Runs with PBEsol in GPAW are to find the thickness of a film with (11-20) faces at which the work function of ZrMoN2 (P-6m2) is 3.563 eV, within 0.010 eV. Runs are possible only at 4.5, 6, 7.5 and 8.9 Å.

At 8.9 Å the result is 3.770 eV. Too high at the first run, which used the outermost setting. The next run therefore uses 6 Å and gives 3.687 eV. The step went the right way but not far enough. 4.5 Å gives 3.566 eV. That meets the target of 3.563 eV within tolerance after three runs. Search complete.

The runs are collected in the table below, earliest first.

```
thickness (Å),work function (eV)
8.9,3.770
6,3.687
4.5,3.566
```